Among 12 tungsten-doped crystals that contain carbon, one with a substitution energy of 1.1 eV, within 0.1 eV, is sought. Calculations with PBEsol in the unnamed plane-wave code are run one candidate at a time.

The distance to the site's neighbours of every candidate is known from earlier calculations. We list them below.

| candidate | crystal structure | defect | mean distance to neighbours (Å) |
|---|---|---|---|
| ZrNb3C4 | R-3m | W-doped, cell of 32 atoms | 2.2177 |
| TiTaC2 | R-3m | W-doped, cell of 32 atoms | 2.1813 |
| TaNbC2 | Pmma | W-doped, cell of 32 atoms | 2.1803 |
| TaVC2 | R-3m | W-doped, cell of 28 atoms | 2.1717 |
| Ti3MoCN3 | Amm2 | W-doped, cell of 32 atoms | 2.1337 |
| Zr3NbC2N2 | R-3m | W-doped, cell of 32 atoms | 2.2160 |
| TiTaNb2C4 | P2/m | W-doped, cell of 32 atoms | 2.1791 |
| Hf5NbC6 | P-3m1 | W-doped, cell of 48 atoms | 2.2204 |
| Ta2GaC | P6_3/mmc | W-doped, cell of 32 atoms | 2.1328 |
| HfNbCN | R3m | W-doped, cell of 28 atoms | 2.2089 |
| Zr3HfCN3 | Pmmm | W-doped, cell of 32 atoms | 2.2684 |
| GaMo2C | P6_3/mmc | W-doped, cell of 32 atoms | 2.0938 |

Among tungsten-doped crystals that contain carbon, a larger distance to the site's neighbours mostly goes with a higher substitution energy. This follows from earlier results and guides the search. The first candidate is W-doped Hf5NbC6. Its substitution energy comes out at 1.3 eV. Too high. A crystal with a smaller distance to the site's neighbours is next. W-doped HfNbCN has 2.2089 Å and gives 1.7 eV. W-doped HfNbCN does not follow the rule of thumb. Its result lies further from the target, which shows that the distance to the site's neighbours is not all that counts. The search continues. Since the value is too high, we move to a smaller distance to the site's neighbours. The candidate is W-doped TiTaNb2C4 (2.1791 Å), which gives 1.5 eV. A linear estimate from the last two results gives a distance to the site's neighbours of about 2.1195 Å. The closest remaining candidate is W-doped Ta2GaC, at 2.1328 Å. It gives 1.1 eV. This is the crystal we were looking for. No more candidates are needed.